Among 8 crystals that contain vanadium, one with a density of 5.275 g/cm³ within 0.100 g/cm³ is sought. Candidates are calculated one after another using PBE in CP2K. The mean atomic mass of each candidate is already known and is listed below.

```
candidate   structure  mean atomic mass (u)
VC            WC type                  31.5
TiNbV2N4         P3m1                  37.3
HfTi2VO8           Pm                  37.8
NbVPC           P-6m2                  46.7
VGe2Pb            R3m                 100.9
V2Zn2O7          C2/m                  31.3
HfTi2V2Si3         Pm                  57.5
Ti2V2Si3Sn         Pm                  50.1
```

In earlier work on crystals that contain vanadium, crystals with a higher mean atomic mass were mostly found to have a higher density. The search uses this tendency to select candidates.

The initial calculation, for VGe2Pb, yields 7.487 g/cm³. Since the result is too high, HfTi2V2Si3 is chosen next for its lower mean atomic mass (57.5 u). Its calculation yields 6.377 g/cm³. This is too high, so a crystal with a lower mean atomic mass is taken next: HfTi2VO8, whose mean atomic mass is 37.8 u. It gives 3.571 g/cm³. By a linear estimate, the target corresponds to a mean atomic mass of about 49.8 u. Ti2V2Si3Sn, whose mean atomic mass of 50.1 u is nearest among the remaining candidates, yields 5.337 g/cm³. With its result inside the tolerance, this crystal is the one sought, and no further candidates are examined.